Using PBE in VASP 6.6.1, we search for the pressure at which the volume per atom of K2ZrMoO6 (P4/mmm) equals 12.949 Å³ within 0.030 Å³. The settings you can choose from are 0, 2, 4, 6 and 8 GPa, and nothing in between can be run.

Our first run is at 0 GPa. The result is 13.603 Å³. At this point the result is too high, and pressure lowers the volume per atom. The search therefore continues with 4 GPa, which yields 13.254 Å³.

Drawing a straight line through the last two results, we expect the target at about 7.5 GPa. We run at the closest available setting, 8 GPa, and get 12.952 Å³. The result is within the tolerance, and the search is finished after three runs.